**Selecting from crystals that contain bismuth by formation energy**

The formation energy should be -2.217 eV/atom, within 0.090 eV/atom. Candidates: 10 crystals that contain bismuth, calculated in turn with r2SCAN in the unnamed plane-wave code. From earlier calculations, the mean nearest-neighbour distance of each candidate is known:

```
candidate,mean nearest-neighbour distance (Å)
AlBiO3 (I4/mcm),2.013
Ba3BiP (P-6m2),3.218
AlGa3Bi3P (Pmm2),2.624
TaBiO4 (P2/c),2.007
NaBiS2 (R-3m),2.859
InBi (NiAs type),3.144
Bi2IBrO2 (Pmn2_1),2.496
SrAgBiSe3 (P2_1/m),2.860
In2Ag9Bi (P2/m),2.936
TlBiO3 (Pbcm),2.110
```

In earlier results for crystals that contain bismuth, mean nearest-neighbour distance and formation energy mostly rise together: a larger mean nearest-neighbour distance goes with a higher formation energy. The next candidate is chosen on that basis. Starting with TlBiO3: -0.684 eV/atom. Too high, so a crystal with a smaller mean nearest-neighbour distance is next: TaBiO4 (mean nearest-neighbour distance 2.007 Å). It gives -2.395 eV/atom. Drawing a straight line through the last two results gives about 2.018 Å for the mean nearest-neighbour distance. Of those left, AlBiO3 (2.013 Å) is nearest: -2.225 eV/atom. This crystal meets the target within the tolerance. The search stops here.